To identify which of 12 crystals that contain germanium has an effective hole mass of 2.400 mₑ within 0.090 mₑ, we compute the effective hole mass of individual candidates sequentially with r2SCAN+rVV10 in VASP. Prior to these calculations, all structures had been relaxed using r2SCAN.

For each candidate, the band gap has been determined in earlier calculations. These values are collected below.

| candidate | structure | band gap (eV) |
|---|---|---|
| ZrHfGeO6 | P3m1 | 2.66 |
| Cd2GeSnAsP3 | P1 | 0.73 |
| HfSiGe2O8 | Pm | 2.52 |
| Si2GeN4 | Imma | 2.45 |
| ScTaSiGeO8 | I-4m2 | 4.27 |
| Si2Ge3Sn | Cc | 0.60 |
| Ge2SeS | P4/nmm | 0.71 |
| ZrHfGe2O8 | P-1 | 3.22 |
| ZrHfGe2O8 | Cm | 4.20 |
| ZrGeO4 | Pmmm | 1.62 |
| GeSn3O8 | Pmmm | 1.52 |
| ZrSiGe2O6 | Amm2 | 2.92 |

Among crystals that contain germanium, previous calculations indicate that a larger band gap generally accompanies a larger effective hole mass, and the selection is made accordingly. The initial candidate, Ge2SeS, returns an effective hole mass of 0.102 mₑ. This result is too low, so a crystal with a larger band gap is chosen next: ZrHfGe2O8 (Cm), with a band gap of 4.20 eV. It gives 2.389 mₑ. With this result, the desired crystal has been found after two runs in total.